LuGaAsP (Pmm2): finding the right biaxial strain in the (010) plane for a target mean nearest-neighbour distance

We want the mean nearest-neighbour distance of LuGaAsP (Pmm2) at 2.503 Å, within 0.002 Å, and need the biaxial strain in the (010) plane that gets us there. Method: PBEsol, program: VASP. The available settings are limited to -1.6, -0.8, 0, +0.8 and +1.6 %, and the answer must be sought among these.

We started at 0 % and got 2.484 Å. The value so far is too low. Since stretching a crystal usually moves its atoms apart, the next run uses +0.8 %, which gives 2.493 Å. From a straight line through the two latest results, the target should be near +1.69 %. At +1.6 %, the closest option, the result is 2.503 Å. This falls within the tolerance of the target, and the search ends after three runs.